Screening of crystals that contain manganese for a target band gap

The band gap of 11 crystals that contain manganese is computed candidate by candidate at the rVV10 level in the unnamed code until a value of 1.388 eV within 0.060 eV is obtained.

The formation energy of each candidate, as known from earlier calculations, is listed in the following table.

| candidate | formation energy (eV/atom) |
|---|---|
| MgMn2O8 (P-3m1) | −1.65 |
| Mn2SbBr (P3m1) | 0.03 |
| MnPS4 (C2/m) | −0.46 |
| MnFeH4O4 (P2/m) | −1.08 |
| MnCoBr2Cl2 (C2/m) | −0.88 |
| MnZnBr2Cl2 (C2/m) | −1.13 |
| MgMnBr2Cl2 (C2/m) | −1.53 |
| La2MgMnO6 (R-3) | −3.10 |
| MnBrN (P-6m2) | −0.18 |
| MnNiBr2Cl2 (C2/m) | −0.91 |
| Mn2PBr (P3m1) | −0.18 |

For crystals that contain manganese, it is known from earlier results that the band gap is mostly smaller where the formation energy is higher. This relation is applied when candidates are chosen. Mn2PBr is calculated first and gives 0.000 eV. The result lies below the target, and the next candidate is therefore MgMn2O8, whose formation energy is lower at −1.65 eV/atom. A value of 1.488 eV is obtained. Linear estimation based on the last two results indicates a formation energy of roughly −1.55 eV/atom. The candidate nearest to this, MgMnBr2Cl2 at −1.53 eV/atom, results in 1.394 eV. With this value, the target of 1.388 eV is reached, and this crystal was taken as the answer after three runs.